## Finding the share of Zr replaced by Ti that brings Zr2N2O (I4/mmm) to a chosen lattice parameter c

This search asks which share of Zr replaced by Ti gives Zr2N2O (I4/mmm) a lattice parameter c of 9.9320 Å, to within 0.0600 Å. Each step is an r2SCAN+D3(BJ)-ATM calculation in the unnamed plane-wave code. Only the settings 0, 25, 50, 75 and 100 % are available for calculation.

The first run, at 75 %, gives 10.2334 Å. This exceeds the target. A second setting, 50 %, tells us more: it gives 10.5030 Å.

The result moved away from the target, so we go the other way, to 100 %, which returns 9.9161 Å. This result lies close enough to the target of 9.9320 Å, and the search ends after three runs. If we interpolate between the runs, the setting for exactly 9.9320 Å is about 98.7 %.